Finding the strain along [110] under uniaxial stress at which NaLuSeS (I4_1md) reaches a target volume per atom

To find the strain along [110] under uniaxial stress that gives NaLuSeS (I4_1md) a volume per atom of 22.457 Å³ (within 0.008 Å³), I ran a series of PET-MAD-S 1.6 calculations in UPET. Only the following settings can be run: 0, +0.5, +1 and +1.5 %.

The first calculation is at +1.5 % and yields 22.565 Å³.

Here it helps to recall that stretching a crystal usually gives it more volume. The value is currently too high, so the next run uses +0.5 % and gives 22.460 Å³. That falls within the tolerance around the target, which ends the search.